At which biaxial strain in the (001) plane does the volume per atom of Fe2Ni (I4/mmm) come to 11.75 Å³, to within 0.02 Å³? We answer this question with MACE-MPA-0 calculations in MACE 0.3.16. Runs may be carried out at -1.6, -0.8, 0, +0.8 and +1.6 %, and at no other settings.

We begin at 0 %, which yields 11.59 Å³. Because stretching a crystal usually gives it more volume, a result that is too low tells us on which side of the current setting to look. The next run uses +1.6 % and yields 11.75 Å³. The result therefore meets the target within the tolerance. In total, two runs were needed.